Calculations with PBEsol, performed in VASP, are used to locate the strain along [001] under uniaxial stress at which CoPt3 (Cu3Au type) has a uniaxial stress of 2.358 GPa, within 0.200 GPa. Calculations are available only at the following settings: -1, -0.5, +0.5 and +1 %.

A first calculation at -1 % yields -2.233 GPa. It is well established that more stretching needs more tensile stress. As the current result was too low, the setting -0.5 % was the sensible next choice, and it returned -1.121 GPa. Drawing a straight line through the last two points places the target near +1.06 %. The run is made at +1 %, the nearest possible setting, and returns 2.282 GPa. The result falls within the tolerance, which concludes the search.